We search for the biaxial strain in the (001) plane at which the in-plane stress of Cs2SnPbCl6 (P4/mmm) reaches 0.7 GPa within 0.1 GPa, computing each run with PBE in SIESTA. We restrict the calculations to the settings -2, -1, +1 and +2 %, since the setup admits no others.

Starting at +2 %, we find 1.2 GPa.

So far the value is too high. We know that more stretching needs more tensile stress. The next run therefore uses −1 % and returns −0.7 GPa.

The last two runs define a line that meets the target at roughly +1.2 %. We take the nearest setting, +1 %, and get 0.7 GPa.

This is close enough to the target of 0.7 GPa, and the protocol ends after three runs.

The following table records each run in the sequence in which it takes place.

<table>
<tr><th>strain (%)</th><th>in-plane stress (GPa)</th></tr>
<tr><td>2</td><td>1.2</td></tr>
<tr><td>−1</td><td>−0.7</td></tr>
<tr><td>1</td><td>0.7</td></tr>
</table>